## Solution: a crystal among crystals of space group I4/mcm that contain ruthenium with a set lattice parameter a

The task is to find, among 8 crystals of space group I4/mcm that contain ruthenium, one whose lattice parameter a is 5.6440 Å to within 0.0300 Å. Each candidate is calculated separately with PBEsol in VASP. Each candidate's mean atomic mass is already available, as the table shows.

```
candidate  mean atomic mass (u)
Co2Ru                        73
SrRuO3                       47
Al5Ru                        39
RuSn2                       113
CuRu2                        89
TiRu2                        83
RuPbO3                       71
CaRuO3                       38
```

Among crystals of space group I4/mcm that contain ruthenium, a higher mean atomic mass mostly goes with a larger lattice parameter a, according to earlier results. We use this to choose the next candidate. For the first candidate, CuRu2, the calculation gives 5.9318 Å. Since the value is too high, we choose RuPbO3, whose mean atomic mass is lower, at 71 u. Its result is 5.5078 Å. From a straight line through the two latest results, we expect the target near a mean atomic mass of 77 u. The nearest remaining candidate is Co2Ru, with 73 u, which gives 5.6448 Å. No further crystals need to be checked, since this one is within the tolerance of the target.